Screening point defects in crystals that contain magnesium for a target defect formation energy

Which of 16 point defects in crystals that contain magnesium has a defect formation energy of 7.1 eV, within 0.3 eV? The defect formation energy is calculated for one candidate at a time with SevenNet-0 in SevenNet 0.13.0. The outward shift of the neighbours of each candidate is known from earlier calculations and is listed below.

<table>
<tr><th>candidate</th><th>crystal structure</th><th>defect</th><th>mean outward shift of neighbours (Å)</th></tr>
<tr><td>MgGeO3</td><td>R32</td><td>Ge-on-Mg antisite, cell of 40 atoms</td><td>0.07</td></tr>
<tr><td>CaMgHf2P4</td><td>P4/mmm</td><td>Ca vacancy, cell of 31 atoms</td><td>-0.22</td></tr>
<tr><td>MgF2</td><td>rutile</td><td>F vacancy, +1.5% biaxial strain in the (001) plane, cell of 23 atoms</td><td>0.20</td></tr>
<tr><td>Mg2ZnCdTe4</td><td>Cm</td><td>Cd-on-Zn antisite, cell of 32 atoms</td><td>0.15</td></tr>
<tr><td>MgHf2ZnO6</td><td>R3</td><td>Hf vacancy (site 1 of 2), cell of 39 atoms</td><td>0.23</td></tr>
<tr><td>Mg3Zn5O8</td><td>Pm</td><td>O vacancy (site 4 of 8), cell of 31 atoms</td><td>-0.17</td></tr>
<tr><td>RbKMg2F6</td><td>P4/mmm</td><td>F vacancy (site 1 of 3), cell of 29 atoms</td><td>0.13</td></tr>
<tr><td>Mg2ZnCdO4</td><td>R-3m</td><td>Zn vacancy, cell of 31 atoms</td><td>0.12</td></tr>
<tr><td>MgZnSn2O6</td><td>R3</td><td>Sn-on-Mg antisite, cell of 40 atoms</td><td>0.05</td></tr>
<tr><td>Mg3Sn</td><td>Cu3Au type</td><td>Mg-on-Sn antisite, cell of 32 atoms</td><td>-0.02</td></tr>
<tr><td>Mg5ZnS6</td><td>Cmmm</td><td>S vacancy (site 2 of 4), cell of 23 atoms</td><td>-0.07</td></tr>
<tr><td>MgTiCo6C2</td><td>P4/mmm</td><td>Ti-on-Mg antisite, cell of 40 atoms</td><td>-0.09</td></tr>
<tr><td>Mg5Hg3</td><td>P6_3/mcm</td><td>Hg vacancy, cell of 31 atoms</td><td>-0.04</td></tr>
<tr><td>Mg2ZnO3</td><td>P2_1/m</td><td>Zn vacancy, cell of 23 atoms</td><td>0.09</td></tr>
<tr><td>MgZn3F8</td><td>Immm</td><td>Zn vacancy (site 1 of 2), cell of 35 atoms</td><td>0.16</td></tr>
<tr><td>Mg5Zn2O7</td><td>C2/m</td><td>O vacancy (next to 4 Mg and 2 Zn), cell of 41 atoms</td><td>-0.06</td></tr>
</table>

Among point defects in crystals that contain magnesium, a larger outward shift of the neighbours has in earlier results mostly gone together with a higher defect formation energy. The search makes use of this tendency. The first candidate is the Zn vacancy in Mg2ZnO3, with a defect formation energy of 4.8 eV. The value lies below the target. Moving to a larger outward shift of the neighbours, the next choice is the Zn vacancy in MgZn3F8 (outward shift of the neighbours: 0.16 Å), with the result 7.3 eV. Since the value is sufficiently close to the target of 7.1 eV, this is the crystal that was being looked for. The search required two runs.